Using G0W0@PBE in ABINIT, we calculate the band gap of 13 crystals that contain antimony one by one until one comes within 0.05 eV of 0.44 eV. The crystal structures had been relaxed with r2SCAN before these calculations.

For each candidate the mean atomic mass is already available:

<table>
<tr><th>candidate</th><th>structure</th><th>mean atomic mass (u)</th></tr>
<tr><td>Al3Sb2As</td><td>P3m1</td><td>66.6</td></tr>
<tr><td>ScNiSb</td><td>half-Heusler</td><td>75.1</td></tr>
<tr><td>AlSb</td><td>wurtzite</td><td>74.4</td></tr>
<tr><td>KMgSb</td><td>P4/nmm</td><td>61.7</td></tr>
<tr><td>Na3Sb</td><td>Fm-3m</td><td>47.7</td></tr>
<tr><td>Al3SbAsP</td><td>P3m1</td><td>51.4</td></tr>
<tr><td>AlGa2Sb3</td><td>P3m1</td><td>88.6</td></tr>
<tr><td>K2GeSnSb2</td><td>P3m1</td><td>85.5</td></tr>
<tr><td>Rb3Sb</td><td>Fm-3m</td><td>94.5</td></tr>
<tr><td>Mg3Sb2</td><td>P-3m1</td><td>63.3</td></tr>
<tr><td>KGeSb</td><td>P6_3mc</td><td>77.8</td></tr>
<tr><td>NaMgSb</td><td>P4/nmm</td><td>56.4</td></tr>
<tr><td>CaMg2Sb2</td><td>P-3m1</td><td>66.4</td></tr>
</table>

The choice is guided by a trend seen in earlier results for crystals that contain antimony: the ones with a higher mean atomic mass mostly have a smaller band gap. The first candidate is Al3SbAsP, and its band gap comes out as 1.06 eV. Too high, so the next candidate should have a higher mean atomic mass. We take Al3Sb2As (66.6 u) and get 0.92 eV. That is too high. The next candidate, KGeSb, has a higher mean atomic mass (77.8 u) and gives 0.41 eV. This crystal meets the target of 0.44 eV within the tolerance, and the search ends.